The biaxial strain in its plane is varied until the work function of CoSb2Te4 (single layer) lies within 0.009 eV of 4.193 eV. The work function is obtained with PBE in VASP 6.6.1. Only the settings -1.5, -0.75, 0, +0.75 and +1.5 % are available for calculation.

Run 1 is at +0.75 % and gives 4.150 eV. The value lies too low. To find which way to go, the next run is at 0 %, and it gives 4.105 eV. A straight line through the last two runs reaches the target at about +1.47 %. The nearest available setting is +1.5 %, which gives 4.195 eV. The deviation from 4.193 eV is within the tolerance. In total, the search took three runs.